For GaAlN2 (R-3m), the share of Ga replaced by Ge is changed until the maximum gap near the Fermi level is 2.1 eV, within 0.1 eV. All runs are done with r2SCAN in the unnamed code. Only the values 0, 6.25, 12.5 and 25 % can be sampled in the calculations.

We start at 25 %. The result is 1.0 eV.

Run one used the outermost setting, and the value came out too low. The remaining settings are all on one side. The search moved to 12.5 %. This run gave 1.7 eV.

A linear estimate from the last two runs puts the target near 5.4 %. The closest setting is 6.25 %. It gives 2.3 eV.

We found no setting that fits. 6.25 % and 12.5 % are neighbouring settings, and their results bracket the target of 2.1 eV. Both fall outside the tolerance. 6.25 % gives the closest value, 2.3 eV. A straight line between the two results meets the target at about 8.3 %.